**The search for a specified minimum direct gap among crystals that contain zinc**

The task is to find, among 14 crystals that contain zinc, a crystal whose minimum direct gap is 0.560 eV, with a tolerance of 0.100 eV. Each candidate is calculated in turn using AM05 in Quantum ESPRESSO 7.5. The crystal structures had been relaxed beforehand with another method, PBE.

For each candidate we already know the mean atomic mass, as listed below.

```
candidate	mean atomic mass (u)
Mg3ZnO4 (R-3m)	25
Mg2ZnHgTe4 (R3m)	103
MgZn2CdTe4 (P3m1)	97
MgZnCdO3 (Imm2)	42
Mg3ZnO4 (P4/mmm)	25
Mg3ZnSe4 (Cm)	57
ZnRh2O4 (spinel)	48
K4ZnP2 (R-3m)	41
Mg3ZnO4 (Pm-3m)	25
Zn5Te3Se2 (I-4m2)	87
Zn4CdTe5 (I-4m2)	101
ZnO (rock salt)	41
Zn4TeSe2S (Pm)	72
Mg3ZnO4 (R3m)	25
```

Earlier results for crystals that contain zinc show that those with a higher mean atomic mass mostly have a smaller minimum direct gap. This guides the choice of the next candidate. We start with Zn4CdTe5. Its minimum direct gap is 0.897 eV. As the result lies above the target, the next choice is Mg2ZnHgTe4, with a higher mean atomic mass of 103 u. It gives 0.559 eV. Since this agrees with 0.560 eV, the crystal sought has been found, after two runs.